Reaching a chosen bulk modulus in CaSe (rock salt) by adjusting pressure

At which pressure does the bulk modulus of CaSe (rock salt) reach 75.7 GPa, within 1.0 GPa? To answer this, calculations with PBEsol in Quantum ESPRESSO are run at several settings. For this question we are restricted to runs at 0, 1.5, 3 and 6 GPa.

Starting at 0 GPa, we obtain 52.5 GPa. An extreme setting was used for the first run, and the value it produced is too low. This leaves settings on one side only, and the natural next step is 3 GPa. That run gives 63.2 GPa. A linear estimate from the last two runs places the target at roughly 6.5 GPa, so the next run is at the nearest available setting, 6 GPa. It gives 76.2 GPa. This lies within the tolerance of the target, so the search ends here.

The runs described above are gathered in the table that follows, arranged in the order in which they were performed.

```json
[
  {"pressure (GPa)": 0, "bulk modulus (GPa)": 52.5},
  {"pressure (GPa)": 3, "bulk modulus (GPa)": 63.2},
  {"pressure (GPa)": 6, "bulk modulus (GPa)": 76.2}
]
```